Which biaxial strain in the (0001) plane gives LiO (P6_3/mmc) a minimum direct gap of 2.104 eV, within 0.006 eV? Runs with LDA in Quantum ESPRESSO 7.5 settle it. The crystal structures were relaxed beforehand with PBEsol. The available settings are -1.5, -0.75, 0, +0.75 and +1.5 %, and no others can be run.

The first run, at 0 %, gives 2.132 eV. That is too high, and one run does not show which way to go. A second run at −1.5 % gives 2.069 eV. A straight line through the last two runs reaches the target at about −0.67 %. The nearest available setting is −0.75 %, which gives 2.103 eV. Close enough to the target. Search finished after three runs.